Finding the share of Ge replaced by Si that gives ZnGeN2 (Pna2_1) a target lattice parameter b

We run VASP 6.6.1 with PBEsol at several values of the share of Ge replaced by Si until the lattice parameter b of ZnGeN2 (Pna2_1) lies within 0.009 Å of 6.324 Å. We restrict the calculations to the settings 0, 25, 50, 75 and 100 %, since the setup admits no others.

We start at 0 % and obtain 6.412 Å. With the first setting at the edge of the range and its value too high, the search has only one direction to go. It proceeds to 50 %, which gives 6.324 Å. This lies within the tolerance, and the search ends after two runs.